# Searching among crystals that contain rubidium for a target band gap

Which of these 15 crystals that contain rubidium has a band gap of 1.14 eV, within 0.20 eV? To answer that, the candidates were calculated one at a time with PBEsol in CP2K. For the crystal structures, a relaxation with another method, r2SCAN, was done first. Before starting, we already had the mean atomic mass for all candidates, given in the following table.

```json
[
  {"candidate": "Rb2AgBiCl6 (Fm-3m)", "mean atomic mass (u)": 70.0},
  {"candidate": "RbAuH2S2 (Pm)", "mean atomic mass (u)": 58.1},
  {"candidate": "Rb2Sr8Si3S5 (Fmm2)", "mean atomic mass (u)": 62.0},
  {"candidate": "Rb4GeO4 (P-1)", "mean atomic mass (u)": 53.2},
  {"candidate": "Rb2Au2I3Cl3 (P1)", "mean atomic mass (u)": 105.2},
  {"candidate": "RbV2O5 (Pmmn)", "mean atomic mass (u)": 33.4},
  {"candidate": "Rb3BrO (Pm-3m)", "mean atomic mass (u)": 70.5},
  {"candidate": "Rb2TiCu2S4 (P4_2/mcm)", "mean atomic mass (u)": 52.7},
  {"candidate": "RbAuI3 (C2/m)", "mean atomic mass (u)": 132.6},
  {"candidate": "RbCdF3 (cubic perovskite)", "mean atomic mass (u)": 51.0},
  {"candidate": "RbCaF3 (cubic perovskite)", "mean atomic mass (u)": 36.5},
  {"candidate": "RbK2Cl3 (Immm)", "mean atomic mass (u)": 45.0},
  {"candidate": "Rb2PdCl6 (Fm-3m)", "mean atomic mass (u)": 54.5},
  {"candidate": "Rb2InAgCl6 (Fm-3m)", "mean atomic mass (u)": 60.6},
  {"candidate": "RbKNb2O6 (R3m)", "mean atomic mass (u)": 40.6}
]
```

Earlier results for crystals that contain rubidium show that those with a higher mean atomic mass mostly have a smaller band gap. That gives a sensible way to choose which candidate to try.

For the first run I took Rb2InAgCl6, and the result is 0.78 eV.

The value is too low. Going to a lower mean atomic mass leads to Rb2PdCl6 at 54.5 u, which gives 1.09 eV.

That is close enough to 1.14 eV, so the search stops with this crystal.